Screening crystals of the WC type for a target lattice parameter c

This section follows a search through 12 crystals of the WC type for a lattice parameter c of 4.385 Å, with a tolerance of 0.100 Å, where each candidate was calculated in turn with LDA in CP2K 2026.2. Each candidate's mean atomic mass, available before the search, appears in the table below.

```
candidate,mean atomic mass (u)
TiCu,55.7
AlAg,67.4
PbSb,164.5
BP,20.9
SiC,20.0
VAl,39.0
InN,64.4
GaN,41.9
PbBi,208.1
MoGe,84.3
PbAs,141.1
GaP,50.3
```

The choice of candidates was guided by a trend seen earlier for crystals of the WC type: where the mean atomic mass is higher, the lattice parameter c is mostly larger as well.

Starting with GaN, the calculation yields 2.645 Å. The value is too low, which points to a crystal with a higher mean atomic mass, and PbAs, whose mean atomic mass is 141.1 u, yields 5.227 Å. The value is too high, which points to a crystal with a lower mean atomic mass, and AlAg, whose mean atomic mass is 67.4 u, yields 4.325 Å. That matches 4.385 Å within the tolerance, so this crystal is the one being looked for.